**Density of Nb (bcc) as a function of biaxial strain in the (111) plane**

For Nb (bcc), the biaxial strain in the (111) plane is varied until the density is within 0.010 g/cm³ of 8.232 g/cm³. All runs use CHGNet 0.3.0 in the chgnet package. No runs are provided outside the set -2.4, -1.2, 0, +1.2 and +2.4 %.

The search starts at 0 %, which gives 8.354 g/cm³. Value so far: too high. Physically, stretching a crystal usually lowers its density. The search therefore moves to +1.2 %, with the result 8.303 g/cm³. From the last two points, a straight line predicts the target at about +2.9 %. Running at +2.4 %, the nearest available value, gives 8.233 g/cm³. The result matches 8.232 g/cm³ within the tolerance. The search ends after three runs.